## Screening crystals of space group Fmmm that contain tungsten by lattice parameter a

We want a crystal with a lattice parameter a of 3.194 Å, to within 0.002 Å, from a list of 12 crystals of space group Fmmm that contain tungsten. The calculations, with EAM in LAMMPS 22 Jul 2025, go one candidate at a time. The following table shows the mean atomic mass of each candidate, a property available before the search begins.

```
candidate,mean atomic mass (u)
TaW2,182.88
TiW2,138.52
TiW6,164.42
W4Mo,166.26
W2Mo3,131.11
WMo2,125.25
W6Mo,171.28
Ti2W3,129.45
Ta2W3,182.68
W5Mo2,158.73
Ta2W,181.91
AgW2,158.52
```

Earlier results for crystals of space group Fmmm that contain tungsten show that those with a higher mean atomic mass mostly have a larger lattice parameter a as well. This trend guides the choice among the candidates.

The calculation for W6Mo, the first candidate, gives 3.164 Å. The result is below the target. Turning to a crystal with a higher mean atomic mass, we pick TaW2 (182.88 u) and get 3.193 Å. This is close enough to the target of 3.194 Å, so this crystal is the one the search was looking for, found after two runs.